Calculations with PET-OMat-S+D3(BJ) in UPET 0.3.1 were run for GaInS2 (P-6m2) to find the biaxial strain in the (0001) plane giving a volume per atom of 24.61 Å³, within 0.04 Å³. Runs could be carried out only at 0, +0.75, +1.5 and +2.25 %.

We started at +0.75 %, which gave 24.08 Å³. The value at that point was too low. Since stretching a crystal usually gives it more volume, the next run used +1.5 %, which gave 24.34 Å³.

From the last two runs, a linear estimate placed the target near +2.28 %. We used the closest available setting, +2.25 %, and obtained 24.60 Å³. The value fell within the tolerance around the target of 24.61 Å³, which ended the search.

Below, the runs are listed in the order they were made.

| strain (%) | volume per atom (Å³) |
|---|---|
| 0.75 | 24.08 |
| 1.5 | 24.34 |
| 2.25 | 24.60 |